Search among crystals of space group Pm for a target minimum direct gap

Question: which of 8 crystals of space group Pm has a minimum direct gap of 3.455 eV, within 0.080 eV? The minimum direct gap is calculated with r2SCAN in the unnamed code, one candidate at a time.

Earlier calculations give the volume per atom of each candidate:

| candidate | volume per atom (Å³) |
|---|---|
| Ga2AsP | 21.461 |
| TiSi4GeN8 | 11.262 |
| HfSi4GeN8 | 11.703 |
| Al2GaInN4 | 11.795 |
| Zr2SbAs3S12 | 29.198 |
| ZrSi4GeN8 | 11.759 |
| Si3Ge3N8 | 11.328 |
| YMgGaSnN4 | 14.238 |

For crystals of space group Pm, earlier results indicate that the minimum direct gap is mostly smaller where the volume per atom is larger. The search uses this to decide which candidate to try.

Run 1 is YMgGaSnN4. Its minimum direct gap comes out as 1.295 eV. Below the target. A smaller volume per atom is needed, so Si3Ge3N8 comes next, with 11.328 Å³. Its result is 3.940 eV. A linear estimate from the last two results gives a volume per atom of about 11.862 Å³. The nearest candidate left is Al2GaInN4 (11.795 Å³). Result: 2.115 eV. The result is below the target. HfSi4GeN8 has a smaller volume per atom (11.703 Å³) and is tried next. It gives 3.443 eV. That matches 3.455 eV. Search done after four runs.